Search over the biaxial strain in the (100) plane for a target strain normal to the plane of LuOs2Si2 (I4/mmm)

Calculations with PBEsol in VASP were used to establish the biaxial strain in the (100) plane at which LuOs2Si2 (I4/mmm) attained a strain normal to the plane of 2.0 %, with a tolerance of 0.3 %. The grid of settings comprised -3, -1.5, +1.5 and +3 % only.

The initial setting was +1.5 %, giving −1.4 %. The value obtained so far was too low. Since a crystal that is stretched in a plane usually gets thinner across it, the next run used −1.5 %, which gave 1.4 %. The target had not yet been reached, although the last step went the right way, so the next run was made at −3 %, with the result 2.9 %. Although the target of 2.0 % fell between the results of the adjacent settings −3 % and −1.5 %, neither was within the tolerance. The nearest result was 1.4 %, obtained with −1.5 %. Interpolating linearly gave an estimate of about −2.1 % for the target.